Can one of 12 crystals that contain zinc reach a maximum zone-centre phonon frequency without LO shift of 211.77 cm⁻¹? A match within 20.00 cm⁻¹ counts. We test candidates one after another with MACE-MPA-0, run in MACE.

The mean nearest-neighbour distance of every candidate is already known from earlier calculations. Here they are.

| candidate | structure | mean nearest-neighbour distance (Å) |
|---|---|---|
| Zn6Al3GaO12 | Cm | 1.9526 |
| ScZn5 | P6/mmm | 2.6336 |
| Zn2Cd2SO3 | P4/mmm | 2.2207 |
| Zn2Pb2SeS3 | P3m1 | 2.5572 |
| ZnPbS2 | P3m1 | 2.4837 |
| Zn3HgO4 | P3m1 | 2.0291 |
| MgZn2Cd2S5 | C2/m | 2.5594 |
| Zn2SiSnN4 | Pc | 1.9049 |
| Mg2Zn3CdTe6 | P3m1 | 2.7388 |
| ZrZn2Ga | P4/mmm | 2.8487 |
| ZnSnP2 | I-42d | 2.4426 |
| Sr2TiZnO6 | P4/mmm | 2.1233 |

Among crystals that contain zinc, a larger mean nearest-neighbour distance mostly goes with a lower maximum zone-centre phonon frequency without LO shift, according to earlier results. The search uses this to pick the next candidate.

1. First up is Sr2TiZnO6, with a maximum zone-centre phonon frequency without LO shift of 601.05 cm⁻¹.
2. To bring the value down, we need a larger mean nearest-neighbour distance. Mg2Zn3CdTe6 has 2.7388 Å and gives 263.91 cm⁻¹.
3. A linear estimate puts the ideal mean nearest-neighbour distance at about 2.8340 Å. Among those left, ZrZn2Ga is nearest with 2.8487 Å. It gives 208.62 cm⁻¹.

This crystal is the one that was sought, and the search stops.